## On the share of P replaced by Sb needed for a given density in BP (zinc blende)

For BP (zinc blende), the aim is a density of 5.9 g/cm³, within 0.2 g/cm³, and the share of P replaced by Sb needed for it is sought through calculations with LDA in CP2K. Runs could be performed at 0, 25, 50, 75 and 100 % and at no other settings.

To begin with, a run at 100 % gives 6.3 g/cm³.

With the first run placed at the extreme end of the range and its result too high, the search could only move in one direction. 75 % was therefore tried next, giving 5.8 g/cm³.

That result is within the tolerance, and no further runs were needed.

Between the runs, interpolation gives about 80.0 % as the point where 5.9 g/cm³ is reached exactly.